Which of 12 crystals of space group P4/nmm reaches a density of 10.67 g/cm³, within 0.20 g/cm³? To answer this, I computed the density of one candidate at a time with LDA in the unnamed code. The following table lists the mean atomic mass, already known for every candidate.

```
candidate,mean atomic mass (u)
CdAuSb,143.7
LaBiTe2O,123.8
TiAg,77.9
MnAuSb,124.6
ZrSO,46.4
LiAuSb,108.6
LaFeAsO,71.4
LaFeAsS,75.4
LaBiSe2O,104.4
LaBiS2O,85.6
ZrGeTe,97.2
CuAuSb,127.4
```

The choice of candidates was guided by earlier results for crystals of space group P4/nmm, in which a higher mean atomic mass was mostly accompanied by a higher density.

The search opened with LaFeAsS, which yielded 6.73 g/cm³. This is too low, so I turned to a crystal with a higher mean atomic mass: CuAuSb, whose mean atomic mass is 127.4 u. It gave 10.97 g/cm³. A linear estimate from the last two results places the target near a mean atomic mass of 123.7 u. The nearest remaining candidate is LaBiTe2O, with 123.8 u, which gave 7.41 g/cm³. With the result too low, I selected MnAuSb, which has a higher mean atomic mass of 124.6 u. It yielded 10.72 g/cm³. With this result inside the tolerance, I identified this crystal as the one sought.